# Using the biaxial strain in the (001) plane to bring the volume per atom of AlFeCo2 (Heusler) to a wanted value

The task in this exercise is to find the biaxial strain in the (001) plane that brings the volume per atom of AlFeCo2 (Heusler) to 11.029 Å³, to within 0.010 Å³, using r2SCAN+rVV10 as implemented in the unnamed code. Calculations are available only at the following settings: -3, -2, -1 and 0 %.

At -1 %, the first result is 11.131 Å³. The value so far is too high. Because stretching a crystal usually gives it more volume, the next setting should lie on the side this indicates, so we try -3 %. It gives 10.941 Å³. From a linear estimate based on the last two results, the target lies near -2.1 %. At -2 %, the closest setting, the result is 11.031 Å³. Since this result is within the tolerance of the target, no further run is needed.

Gathered in one place, the runs of this exercise are listed below in the sequence in which they were made.

| strain (%) | volume per atom (Å³) |
|---|---|
| -1 | 11.131 |
| -3 | 10.941 |
| -2 | 11.031 |